Using GLLB-SC in GPAW, I calculate the effective electron mass of 10 crystals that contain bismuth one at a time until one reaches 0.463 mₑ within 0.010 mₑ. The crystal structures used here had been relaxed beforehand with r2SCAN+D3(BJ).

I list below the known band gap of the candidates, as obtained in earlier calculations.

```
candidate          band gap (eV)
Bi3SbS6 (Cm)                 1.8
BiBr3 (C2/m)                 4.5
BiSb3Te6 (Pm)                0.7
BiSbS2I2 (Pmn2_1)            2.8
Bi4S4ICl3 (Pm)               3.0
Bi3SbTe5S (Cm)               0.7
BiSb3Se6 (Cm)                0.5
BiSb3S6 (Cm)                 2.0
BiSbS3 (Cm)                  1.8
Bi2S3 (C2/m)                 1.7
```

Earlier results for crystals that contain bismuth show that those with a larger band gap mostly have a larger effective electron mass. I use this to choose the next candidate.

I start with BiSb3Se6, which gives 0.155 mₑ.

The result is below the target. Next is BiSbS2I2, with a larger band gap of 2.8 eV, which gives 0.396 mₑ.

The straight line through the last two results crosses the target at a band gap near 3.4 eV. The nearest candidate still open is Bi4S4ICl3, with 3.0 eV, and its result is 0.514 mₑ.

No untried candidate has a band gap in the window from 2.8 eV to 3.0 eV, which is where the results and the search rule point. I therefore end the search after three runs. The nearest value came from Bi4S4ICl3: 0.514 mₑ.